### Finding the biaxial strain in the plane normal to [001] that gives MgTe (zinc blende) a chosen volume per atom

My aim was to find the biaxial strain in the plane normal to [001] for which the volume per atom of MgTe (zinc blende) comes to 32.5 Å³ with an accuracy of 0.1 Å³. I did this with LDA in the unnamed plane-wave code. The settings available to me were -3, -0.5, 0 and +1 %, and no others.

The first calculation was at 0 %, and the result was 32.3 Å³. Because stretching a crystal usually gives it more volume, and my value was too low, I tried +1 % next and obtained 32.5 Å³. That is close enough to the target of 32.5 Å³, and the search ended after two runs.